I now ask what strain along [001] under uniaxial stress brings the band gap of Ge3SnO8 (Cmmm) to 2.431 eV, allowing a tolerance of 0.020 eV. To find out, I carried out a series of r2SCAN+D3(BJ) calculations in VASP. Calculations are available only at the following settings: -4.5, -3, -1.5 and 0 %.

The run at -1.5 %, with which I began, gives 2.144 eV. As the value is too low and its dependence on the setting is not yet known, I made a second run at -3 %. It gives 2.283 eV. A straight line through the last two runs reaches the target at about -4.6 %. The nearest available setting is -4.5 %, and there I obtain 2.420 eV. This lies within the tolerance of the target, so I end the search here, after three runs.